Among 10 crystals that contain selenium, which has a Fermi velocity of 3.40 ×10⁵ m/s, within 0.10 ×10⁵ m/s? We calculate the Fermi velocity for one candidate after another with r2SCAN+rVV10 in VASP. The geometries used here come from an earlier relaxation with rev-vdW-DF2.

The table lists the known mean atomic mass of every candidate.

```
candidate,structure,mean atomic mass (u)
FeSe,rock salt,67
TiPbSeC,P3m1,87
SnSe,NiAs type,99
WTeSe,P3m1,130
FeSe,NiAs type,67
Fe2TeSe,P4mm,80
FeCuTeSe,Pmm2,81
ZnPbSeS,Amm2,96
SnTeSe,P3m1,108
TiSeS,P3m1,53
```

Earlier results for crystals that contain selenium show that those with a higher mean atomic mass mostly have a higher Fermi velocity. This guides the choice of the next candidate. A first calculation, for SnTeSe, yields a Fermi velocity of 6.97 ×10⁵ m/s. The value exceeds the target, so the choice moves to a lower mean atomic mass. TiSeS (53 u) gives 3.41 ×10⁵ m/s. Since this agrees with the target 3.40 ×10⁵ m/s, the crystal sought has been found.